This search looks for the strain along [0001] under uniaxial stress that brings the band gap of Ga3AsP2 (P3m1) to 1.57 eV within 0.01 eV, using VASP 6.6.1 with r2SCAN. Structure relaxation was done in an earlier step, using LDA. Calculations are possible at 0, +0.75, +1.5 and +2.25 %, and at no other settings.

Our first setting is 0 %, which gives 1.65 eV.

With the first run at the end of the range already too high, every remaining candidate lies on one side. The workflow picks +1.5 % and obtains 1.58 eV. This is within the tolerance of the target, so the search stops here.